Using SevenNet-0 calculations in SevenNet, one crystal at a time, we look among 11 crystals of space group I-4m2 for a formation energy of -0.99 eV/atom, within 0.09 eV/atom. The volume per atom of every candidate is already known from earlier calculations, and the values are collected in the following table.

| candidate | volume per atom (Å³) |
|---|---|
| GeSb2Te4 | 32.5 |
| Au2PdPbO4 | 14.7 |
| TiTaPN | 13.0 |
| La3Si2N3O4 | 12.0 |
| CsLiAu2Cl6 | 30.6 |
| BaMnCoAs2 | 20.6 |
| GaIn4As2P3 | 26.4 |
| CsKINO8 | 19.0 |
| HfSiGeSnO8 | 11.5 |
| BaNbMnAs2 | 22.9 |
| TaAlSiGeO8 | 10.3 |

Among crystals of space group I-4m2, earlier results show that a larger volume per atom mostly goes with a higher formation energy. This trend helps us decide which candidate to try next. The search opens with GeSb2Te4, whose formation energy is -0.05 eV/atom. The value lies above the target, so the next candidate should have a smaller volume per atom. We take BaNbMnAs2, with 22.9 Å³, and obtain -0.61 eV/atom. If the last two results are joined by a straight line, the target falls at a volume per atom of about 16.4 Å³. The remaining candidate closest to this is Au2PdPbO4, with 14.7 Å³, and we find -0.16 eV/atom. This time the rule of thumb fails: Au2PdPbO4 lies further from the target than before, so the volume per atom cannot be all that counts. The search continues. We are above the target and therefore move to a smaller volume per atom. For TaAlSiGeO8, at 10.3 Å³, we find -2.44 eV/atom. Joining the last two results by a straight line, we expect the target near a volume per atom of 13.1 Å³. The closest remaining candidate is TiTaPN, at 13.0 Å³, which yields -1.00 eV/atom. The result meets the condition, so this is the crystal sought, found after five runs.